### Required biaxial strain in the (001) plane for a given volume per atom of CoSi2 (fluorite)

I need the biaxial strain in the (001) plane at which CoSi2 (fluorite) has a volume per atom of 12.22 Å³, with a tolerance of 0.02 Å³. To find it I ran PBEsol calculations in GPAW at several settings. For this check, calculations are possible at -4.5, -3, -1.5 and 0 % only, and I cannot add intermediate settings.

Starting point: 0 %, with a result of 12.59 Å³.

The value so far is too high. Since stretching a crystal usually gives it more volume, I moved to -1.5 %, which gave 12.45 Å³.

The straight line through the last two results meets the target at about -4.0 %. At -4.5 %, the closest setting, the result is 12.22 Å³.

That is within tolerance, so I stopped there.